We look for the biaxial strain in the (001) plane that brings the minimum direct gap of SiGe2 (C2/m) to 1.88 eV (tolerance 0.01 eV), calculating with B3PW91 in PySCF. All structures had been relaxed with PBEsol before these calculations. Keep in mind that runs are restricted to -0.5, 0, +0.5 and +1 %.

A first run at 0 % comes out at 2.12 eV. The value is above the target. To see which way the setting acts, we try +1 % and get 1.88 eV. That is within the tolerance, so the search stops here.